This search looks among 12 crystals of space group P6_3/mmc for a density of 4.9 g/cm³ within 0.3 g/cm³. Each candidate is calculated in turn with r2SCAN in the unnamed plane-wave code. Below, each candidate is listed with its known mean atomic mass.

```
candidate  mean atomic mass (u)
Ti3Bi                        88
Hf2RuC                      118
YNbN2                        52
ScAuO2                       68
HfAg3                       126
LiGaAs                       51
NaIn2                        84
Pd                          106
TaN                          97
ZrBi                        150
Ti3Al                        43
In3Ni                       101
```

Earlier results for crystals of space group P6_3/mmc show that those with a higher mean atomic mass mostly have a higher density. This guides the choice among the candidates. For the first candidate, Hf2RuC, the density comes out at 12.9 g/cm³. Since the result is above the target, Ti3Al is chosen next for its lower mean atomic mass of 43 u. Its result is 4.3 g/cm³. Joining the last two results by a straight line gives a mean atomic mass of about 48 u. LiGaAs, with 51 u, is nearest among those left and yields 4.9 g/cm³. With this result the crystal that was looked for has been found.